In this exercise we ask at which biaxial strain in the (001) plane the band gap of K2Se (antifluorite) reaches 1.96 eV, within 0.01 eV. We answer the question with PBEsol+SOC calculations in GPAW. All calculations start from structures that were relaxed with PBEsol in a previous step. Only -1.5, 0, +1.5 and +3 % are available as settings for the runs, and any answer must be chosen from among them.

A first run at +3 % gives a value of 1.91 eV. Run one took an extreme setting and fell short. Settings on one side are all that is left. Trying 0 % gives 2.01 eV.

A straight line through the last two runs reaches the target at about +1.5 %. The nearest available setting is +1.5 %, and it gives 1.96 eV. This result is within the tolerance, which completes the search.